Calculations with PET-OMat-S in UPET, performed for one candidate at a time, were used to find which of 11 crystals of space group P31m has a volume per atom of 19.677 Å³, within 0.700 Å³.

Known values of the mean atomic mass for all candidates are given in the following table.

| candidate | mean atomic mass (u) |
|---|---|
| Sc3Al3Ga5BN12 | 31.0 |
| Si5PbC6 | 35.0 |
| Ga6As3P2N | 59.9 |
| Mg2Zn3SnSe3S3 | 58.0 |
| Al5GaP6 | 32.5 |
| Cd6Te2SeS3 | 92.1 |
| Cd3SeS2 | 80.1 |
| Al2GaIn3Sb3As3 | 88.2 |
| Ca3Zn6Bi2As3P | 79.1 |
| Hf2TaSi9C12 | 39.0 |
| Si6Ge5C | 45.3 |

The choice of the next candidate was based on earlier results for crystals of space group P31m, in which a higher mean atomic mass mostly accompanies a larger volume per atom.

1. With Si5PbC6 as the first candidate, the volume per atom is 11.574 Å³.
2. The result falls short of the target. Moving to a higher mean atomic mass, we calculated Ga6As3P2N (59.9 u) and obtained 20.390 Å³.
3. Following the linear estimate of about 57.9 u for the mean atomic mass, the next candidate was Mg2Zn3SnSe3S3 (58.0 u), which yields 24.790 Å³.
4. Contrary to expectation, Mg2Zn3SnSe3S3 brought the result further away. Other factors besides the mean atomic mass play a role, and the search goes on. Next, Hf2TaSi9C12 was chosen for its lower mean atomic mass of 39.0 u, since the previous value was too high. It yields 11.737 Å³.
5. From the last two results, a straight line meets the target at a mean atomic mass of roughly 50.6 u. Among those left, Si6Ge5C is nearest with 45.3 u, and its result is 19.442 Å³.

Si6Ge5C meets the target with 19.442 Å³, after five runs.